Using MS2 in GPAW, I searched for the biaxial strain in its plane that brings the film height of PtSeS (single layer) to 2.59 Å, within 0.01 Å. Runs can be done at -0.8, 0, +0.8 and +1.6 % and at no other setting.

The first run, at 0 %, gave 2.55 Å. The result lies below the target, but one run says nothing about the direction, so I added a run at -0.8 %. That gave 2.59 Å. Since this lies within the tolerance, no further runs were needed. The search took two runs in total.